The band gap of crystals that contain caesium: locating a target value

Calculations with PBE0@PBE in GPAW 26.7.0 are used to search 14 crystals that contain caesium for one with a band gap of 7.35 eV, within 0.20 eV. Only one candidate is calculated at a time. All structures used here had been relaxed beforehand, with PBE.

Values of mean atomic mass, already available for all candidates, are listed here.

```
candidate     structure  mean atomic mass (u)
Cs2SrPbF6         Fm-3m                 67.46
Cs2SiF6           Fm-3m                 45.32
CsSrBr3            Pnma                 92.05
Cs2Ca2Br3Cl3      P-6m2                 69.20
Cs2CdF4          I4/mmm                 64.89
CsTlBr2           P-3m1                124.27
Cs2NaInCl6        Fm-3m                 61.63
CsMgCl3        P6_3/mmc                 52.71
Cs5ICl4          P4/mmm                 93.33
CsTl3Pb4Br12         Pm                126.68
Cs4HBr2F           Cmmm                 88.93
CsSnPbI5           Fmmm                136.66
Cs2NaLuCl6        Fm-3m                 67.65
Cs4TaBiCl12        R-3m                 74.83
```

The selection is guided by earlier results for crystals that contain caesium, in which a higher mean atomic mass mostly accompanies a smaller band gap.

For CsTlBr2, taken first, the band gap comes out as 4.77 eV. The value lies below the target. A candidate with a lower mean atomic mass is therefore needed, and Cs4HBr2F, with 88.93 u, is calculated, giving 4.86 eV. This is too low, so a crystal with a lower mean atomic mass is taken next: CsMgCl3, whose mean atomic mass is 52.71 u. It gives 7.21 eV. The search is concluded here, as this crystal gives the required value.